Finding a target density among crystals of space group C2/m that contain iodine

Target: a density of 7.812 g/cm³, tolerance 0.060 g/cm³, among 10 crystals of space group C2/m that contain iodine. The calculations use PBE+D3(BJ) in VASP and treat one candidate at a time. For every candidate, the mean atomic mass is known in advance:

```json
[
  {"candidate": "Ni3CuI8", "mean atomic mass (u)": 104.57},
  {"candidate": "La2GeI2", "mean atomic mass (u)": 120.85},
  {"candidate": "Sc2Bi2As3I3", "mean atomic mass (u)": 111.33},
  {"candidate": "YCI", "mean atomic mass (u)": 75.94},
  {"candidate": "GaCuI2Br2", "mean atomic mass (u)": 91.15},
  {"candidate": "LiAsI4", "mean atomic mass (u)": 98.24},
  {"candidate": "InAuI4", "mean atomic mass (u)": 136.56},
  {"candidate": "BiI3", "mean atomic mass (u)": 147.42},
  {"candidate": "Bi4AsTe4I", "mean atomic mass (u)": 154.81},
  {"candidate": "SrPbI2Br2", "mean atomic mass (u)": 118.07}
]
```

In crystals of space group C2/m that contain iodine, a higher mean atomic mass usually comes with a higher density, according to earlier results. The search relies on this.

The first candidate is BiI3, with a density of 5.749 g/cm³.

The value is too low. Next comes Bi4AsTe4I, with a higher mean atomic mass of 154.81 u, and it gives 7.808 g/cm³.

That is within the tolerance, so this crystal is the one sought. The search stops here.